At which pressure does the lattice parameter b of Ti3VW2N6 (Amm2) come to 2.8313 Å? The answer is found by calculations with LDA in SIESTA. A deviation of up to 0.0008 Å is accepted. The available settings are limited to 0, 2, 4 and 6 GPa.

At 6 GPa, the first run gives 2.8256 Å. The current value is too low. It is known that pressure usually shortens the lattice parameters. The search therefore moves to 4 GPa, which gives 2.8309 Å. The result is close enough to the target. The search finishes after two runs.